### Which value of the biaxial strain in the (001) plane brings PbSe (rock salt) to the wanted band gap

The question was what biaxial strain in the (001) plane brings the band gap of PbSe (rock salt) to 0.89 eV, give or take 0.01 eV. I searched for the answer with HSE06 in VASP 6.6.1. The structures themselves come from an earlier relaxation with PBE. Of all the settings, only -1.6, -0.8, 0, +0.8 and +1.6 % are open to me for runs.

Starting at +1.6 %, I got a value of 0.97 eV. The value from my first run was too high, and that run had used the last setting available in that direction. That left one side only, so I tried 0 % and got 0.88 eV. That falls within the tolerance, so I did not need further runs. It took two runs in all.